Finding the shear strain ε_xy that gives GaP (zinc blende) the wanted minimum direct gap

This entry searches for the shear strain ε_xy at which the minimum direct gap of GaP (zinc blende) is 2.34 eV, allowing 0.01 eV. r2SCAN calculations in the unnamed code supply the values. The setup allows runs at 0, +0.29, +0.57, +0.86, +1.14, +1.71 and +2 %, with no settings in between or beyond these.

First run: at 0 %, the value is 2.36 eV. The starting point was the extreme setting, and the value it produced was too high. Because no setting lies further out, the remaining candidates are all on one side. Running +0.29 % gives 2.34 eV. The target of 2.34 eV is now met within the tolerance, so the search ends after two runs.